The question here is which biaxial strain in the (001) plane brings the density of CoNi7 (Fm-3m) to 9.757 g/cm³ within 0.007 g/cm³, and we address it with LDA in Quantum ESPRESSO. Runs were possible at -1.5, -1, -0.5 and 0 % and at no other settings, which limits the question to these points.

The search opens with a run at -1.5 %, which gives 9.850 g/cm³. The value so far was too high. Because stretching a crystal usually lowers its density, the next run used -1 %, which gave 9.805 g/cm³.

A linear estimate from the last two runs points to about -0.47 %, so we run at -0.5 %, the closest available setting, and obtain 9.761 g/cm³. The value is therefore acceptable, and the search concludes after three runs in total.

The table below lists every run described above, in the order in which it was made.

```
strain (%)  density (g/cm³)
-1.5                  9.850
-1                    9.805
-0.5                  9.761
```